# Search over pressure for a target lattice parameter a of RuPBr (P-6m2)

A search was made for the pressure that brought the lattice parameter a of RuPBr (P-6m2) to 3.4690 Å, within 0.0060 Å, using calculations with rVV10 in VASP. Runs were possible only at the following settings: 0, 0.5, 1 and 1.5 GPa.

At 0 GPa, the initial calculation yielded 3.5560 Å. The current value was too high, and because pressure usually shortens the lattice parameters, the search turned to the side this implied. At 0.5 GPa the result was 3.4686 Å. The value was within the tolerance, so the search concluded after two runs.